**Screening of crystals of space group P4mm for a target effective electron mass**

The target is an effective electron mass of 0.14 mₑ, with a tolerance of 0.01 mₑ, and the candidates are 11 crystals of space group P4mm. Their effective electron mass is calculated individually with PBE in GPAW 26.7.0. Before these calculations, the structures were relaxed with PBEsol. For each candidate, the table below gives the minimum direct gap obtained in previous calculations.

\begin{tabular}{lr}
\hline
candidate & minimum direct gap (eV) \\
\hline
Cs2Ge2Br3Cl3 & 0.541 \\
PbZrO3 & 2.634 \\
Sr2ZrPbO6 & 1.428 \\
Cs2Sn2Br3Cl3 & 0.757 \\
Ca2ZrTiO6 & 3.144 \\
HfPbO3 & 2.641 \\
ZrHfPb2O6 & 2.494 \\
WTeO6 & 1.186 \\
Mg2ZrTiO6 & 3.204 \\
TiGe2SnO6 & 2.532 \\
Sr2TiPbO6 & 1.510 \\
\hline
\end{tabular}

For crystals of space group P4mm, previous calculations indicate that the effective electron mass is mostly larger where the minimum direct gap is larger. The candidates are selected on this basis.

1. The search begins with Sr2ZrPbO6. Its effective electron mass is 0.25 mₑ.
2. This is too high, so a crystal with a smaller minimum direct gap is taken next: Cs2Sn2Br3Cl3, with a minimum direct gap of 0.757 eV. It gives 0.42 mₑ.
3. The rule of thumb fails for Cs2Sn2Br3Cl3, whose result moved away from the target. Factors other than the minimum direct gap evidently contribute, and further candidates are examined. Since the value is too high, the search moves to a smaller minimum direct gap and takes Cs2Ge2Br3Cl3 (0.541 eV), which yields 0.13 mₑ.

The crystal thus meets the target of 0.14 mₑ, and no further candidate is examined.